### Tuning the band gap of LaAlO3 (cubic perovskite) by share of La replaced by Y

Aim: the share of La replaced by Y that brings the band gap of LaAlO3 (cubic perovskite) to 2.805 eV, within 0.020 eV. Method: PBEsol in CP2K 2026.2. I can run the calculations only at the following settings: 0, 25, 50, 75 and 100 %.

Run 1 is at 75 %. It gives 2.905 eV. The result exceeds the target. To see which way to move, I make a second run at 100 %, which gives 2.806 eV. This is within the tolerance, so I stop here.